**Setting the biaxial strain in the (001) plane to obtain a target strain normal to the plane for TiVO4 (I-4m2)**

Our question concerns TiVO4 (I-4m2): what biaxial strain in the (001) plane brings its strain normal to the plane to 2.1 %, give or take 0.2 %? To find out, we run PET-OMat-S calculations in UPET. Keep in mind that runs are available only at -1.5, -0.75, +0.75 and +1.5 %, so the answer has to be one of these values.

As a starting point we take −0.75 %, and the result is 1.0 %. Since the value is too low and a crystal that is stretched in a plane usually gets thinner across it, there is no need to test settings on the other side. The next run, at −1.5 %, produces 2.2 %. Since the value now falls within the tolerance, no further runs are needed, and the search finishes after two runs.